This example asks at which strain along [11-20] under uniaxial stress the volume per atom of AlN (wurtzite) equals 10.797 Å³, to within 0.008 Å³. We answer it by calculations in GPAW with PBE. Calculations are available only at the following settings: -1.5, -0.75, 0, +0.75 and +1.5 %.

At 0 %, the first calculation gives 10.719 Å³. The value so far is too low. Since stretching a crystal usually gives it more volume, the next setting should lie on the side this indicates, so we try +1.5 %. It gives 10.797 Å³. The result lies within the tolerance, so no further runs are needed.